**Setting pressure to obtain a target maximum zone-centre phonon frequency without LO shift for Ga2S3 (Cc)**

The question was which pressure gave Ga2S3 (Cc) a maximum zone-centre phonon frequency without LO shift of 421.2 cm⁻¹, within 1.0 cm⁻¹. It was answered with calculations using PBEsol in the unnamed plane-wave code. Only the settings 0, 2, 4 and 8 GPa were available for the runs.

The search began at 0 GPa, which gave 393.1 cm⁻¹. A value that was too low came from the first run, which had used the setting at the end of the range. The search therefore continued with 2 GPa on the only side left, and this run gave 399.4 cm⁻¹. A linear estimate from the last two runs put the target at about 8.9 GPa, so the next run was made at the nearest available setting, 8 GPa. It gave 421.1 cm⁻¹. The tolerance was met at this point, and the search ended.